# Solving for the strain along [0001] under uniaxial stress at which InGaZnO4 (R3m) reaches a target minimum direct gap

The strain along [0001] under uniaxial stress is varied for InGaZnO4 (R3m). The aim is a minimum direct gap of 1.20 eV, with a tolerance of 0.01 eV. VASP computes each run with PBEsol. We can run the calculation at -4.5, -3, -1.5 and 0 %, and at no other setting.

The search begins at -3 %. This gives 1.24 eV. The result exceeds the target. We need a second point to see the trend. At -4.5 %, the value is 1.29 eV. A linear estimate puts the target at about -1.8 %. The closest setting we can use is -1.5 %. This yields 1.20 eV. The result is close enough to 1.20 eV. No further run is needed.